### Screening crystals of space group Cm that contain nitrogen by band gap

Calculations with r2SCAN in VASP, made for one candidate at a time, are to find which of 13 crystals of space group Cm that contain nitrogen has a band gap of 1.502 eV, within 0.100 eV. The structures entering these calculations are those obtained earlier by relaxation with PBE.

Below, each candidate is listed with its mean atomic mass, which is already known.

| candidate | mean atomic mass (u) |
|---|---|
| AlGa2N3 | 35 |
| AlInSbN | 69 |
| Al3Ga2InN6 | 35 |
| YAl2In2N5 | 44 |
| ZrTi5N4O6 | 30 |
| Ti4SN4O | 30 |
| YAl3N4 | 28 |
| ZrTi2Nb2N5 | 44 |
| TiTa5C2N4 | 86 |
| Al6PN5 | 22 |
| AlB2N3 | 15 |
| YGaIn2N4 | 56 |
| ZrNb2MoN4 | 54 |

The choice of candidates rests on earlier results for crystals of space group Cm that contain nitrogen: in these, a higher mean atomic mass usually comes with a smaller band gap. Al6PN5 is taken first, with a result of 1.048 eV. Since the value is too low, AlB2N3 is chosen next for its lower mean atomic mass of 15 u. It yields 1.585 eV. This crystal is therefore the one sought, and the search ends.